The task is to find out at which pressure the mean nearest-neighbour distance of Al2CuIr (P4/mmm) equals 2.5478 Å, within 0.0020 Å, using calculations with LAK in VASP 6.6.1. The available settings are 0, 2, 4 and 8 GPa, and runs can only be done at these values.

At 0 GPa, the first calculation gives 2.5883 Å. The value so far is too high. Since pressure usually brings the atoms closer together, the next run uses 4 GPa, and it gives 2.5668 Å.

A linear estimate based on the last two runs points to about 7.5 GPa. At 8 GPa, the nearest available setting, the result is 2.5475 Å. That is close enough to the target of 2.5478 Å, so the search stops here after three runs.